To identify which of 12 crystals that contain germanium has a minimum direct gap of 3.17 eV, within 0.10 eV, candidates are calculated singly with LAK in VASP 6.6.1. The crystal structures had been relaxed beforehand with r2SCAN. The table below gives the known mean atomic mass of each candidate.

| candidate | structure | mean atomic mass (u) |
|---|---|---|
| SiGeO4 | P2_1/c | 27 |
| Mg2TiGeSe6 | R3 | 64 |
| HfGeO4 | P-6m2 | 53 |
| GeSnO4 | P-6m2 | 43 |
| SiGe | R-3m | 50 |
| GeO2 | Pbcn | 35 |
| Si2Ge | C2/m | 43 |
| Cd4Si3GeN8 | P1 | 45 |
| Si3Ge2 | Imm2 | 46 |
| SiGe2Sn | Pm | 73 |
| SiGe3O8 | P2/m | 31 |
| Si2Ge3Sn | Pmn2_1 | 65 |

Among crystals that contain germanium, those with a higher mean atomic mass have mostly had a smaller minimum direct gap in earlier results, and the search uses this as a guide. The search starts with SiGeO4, which gives 3.34 eV. This is above the target, so the next candidate has a higher mean atomic mass: GeO2, with a mean atomic mass of 35 u. It gives 3.15 eV. This lies inside the tolerance, which identifies this crystal as the one sought.